### Tuning the band gap of Mo2SeS3 (single layer) by varying the biaxial strain in its plane

The question was at which biaxial strain in its plane Mo2SeS3 (single layer) would have a band gap of 1.71 eV, to within 0.01 eV. Calculations with BLYP in Quantum ESPRESSO 7.5 were used to answer it. The atomic positions and cell shapes came from an earlier relaxation with r2SCAN. Because runs were possible at -2.4, -1.2, 0, +1.2 and +2.4 % only, the search was restricted to this set of settings.

I started at 0 %, which gave 1.55 eV. The value was below the target. Since one run could not show the direction, a second run was made at +1.2 %, which gave 1.29 eV. From a straight line through the two most recent runs, the target lay at about -0.7 %. The next run was made at -1.2 %, the nearest available setting, and gave 1.71 eV. This result was close enough to the target of 1.71 eV, and the search was stopped after three runs.

The runs were recorded in the table below in the same order as they were made.

| strain (%) | band gap (eV) |
|---|---|
| 0 | 1.55 |
| 1.2 | 1.29 |
| -1.2 | 1.71 |